**The pressure that brings W3MoSe8 (P-6m2) to a chosen volume per atom**

At what pressure does the volume per atom of W3MoSe8 (P-6m2) reach 18.858 Å³, within 0.100 Å³? Calculations with PBE+D3(BJ) in VASP answer the question. Runs were possible at a fixed set of values, namely 0, 2, 4 and 8 GPa.

The search begins at 0 GPa, which gives 19.835 Å³. So far the value is too high. Physics tells us that pressure lowers the volume per atom. That points the search toward 4 GPa. The run there gives 18.668 Å³. The target lies between the results at 0 GPa and 4 GPa. So the next run is at 2 GPa, between the two. It gives 19.169 Å³. The search ends without a match. Settings 2 GPa and 4 GPa are neighbours, and the target of 18.858 Å³ lies between their results. Neither result is within the tolerance, though. The closer of the two is 4 GPa, at 18.668 Å³. A straight line between them would reach the target at about 3.2 GPa.